At which pressure does the mean nearest-neighbour distance of ZnS (P6_3mc) reach 2.2782 Å, within 0.0020 Å? We answer this with calculations using PBEsol in Quantum ESPRESSO. Only the following settings can be used in a run: 0, 1.5, 3 and 4.5 GPa.

Starting at 0 GPa, the calculation gives 2.3169 Å. The next run uses 1.5 GPa and gives 2.3029 Å. This choice follows from two facts: the value so far is too high, and pressure usually brings the atoms closer together. The linear estimate from the last two runs is about 4.1 GPa. At 4.5 GPa, the nearest available setting, the result is 2.2781 Å. This is within the tolerance, so the search ends.